This section shows how to search a set of 9 crystals that contain aluminium for a Debye temperature of 391.31 K, within 10.00 K. The Debye temperature of each candidate is calculated in turn with PET-MAD-S 1.6 in UPET. Before we begin, it is helpful to see the mean nearest-neighbour distance of each candidate. The values in the table come from earlier calculations.

| candidate | structure | mean nearest-neighbour distance (Å) |
|---|---|---|
| ScAl2GaN4 | P4mm | 2.00 |
| Ti3Nb2Al3 | P6_3/mcm | 2.67 |
| AlGa3Sb4 | P-4m2 | 2.66 |
| Al7Ga2InSb6As4 | Pm | 2.57 |
| Al3SbP2 | P3m1 | 2.42 |
| Mg6AlB3S12 | Pm | 2.09 |
| Al2Ga2SbAs3 | R3m | 2.48 |
| Al5InSbAs3P2 | P1 | 2.45 |
| Al2BAsP2 | P3m1 | 2.19 |

To choose among the candidates, we can draw on earlier results for crystals that contain aluminium. In these, crystals with a larger mean nearest-neighbour distance mostly have a lower Debye temperature.

For the first run we choose ScAl2GaN4, and obtain 916.37 K. The result lies above the target. We therefore turn to AlGa3Sb4, which has a larger mean nearest-neighbour distance of 2.66 Å, and obtain 248.63 K. A straight line through the last two results places the target at a mean nearest-neighbour distance of about 2.52 Å. Of the remaining candidates, Al2Ga2SbAs3 comes nearest, with 2.48 Å, and it gives 323.47 K. This is too low, so we next choose a crystal with a smaller mean nearest-neighbour distance: Al3SbP2, whose mean nearest-neighbour distance is 2.42 Å. It gives 395.47 K. This is the crystal we were looking for, and the search ends here after four runs.